The question was which of 8 crystals of three elements has a volume per atom of 30.799 Å³, within 0.200 Å³. The volume per atom was calculated with Stillinger-Weber in LAMMPS, for one candidate at a time.

Below, each candidate is given with its mean atomic mass, which was known in advance.

| candidate | structure | mean atomic mass (u) |
|---|---|---|
| Cd3SeS2 | Cmc2_1 | 80.05 |
| Zn6Te5S | P31m | 88.53 |
| Cd2TeS | Cm | 96.12 |
| CdHg3Se4 | P-43m | 128.76 |
| ZnHg3Se4 | Amm2 | 122.88 |
| Cd3Te2S | P3m1 | 104.08 |
| HgZnTe2 | P-4m2 | 130.29 |
| Zn3HgSe4 | P-4m2 | 89.08 |

For crystals of three elements, a higher mean atomic mass has been found in earlier results to go mostly with a larger volume per atom. The choice was guided by this.

The first candidate taken was Cd3SeS2, and its volume per atom came out as 25.750 Å³.

Too low a result was obtained, and the next candidate, CdHg3Se4, was picked for its higher mean atomic mass of 128.76 u. Its result is 28.032 Å³.

Too low, so the search moved to a higher mean atomic mass, choosing HgZnTe2 at 130.29 u. It gave 30.919 Å³.

This crystal is therefore the one that was looked for, and the search was ended there.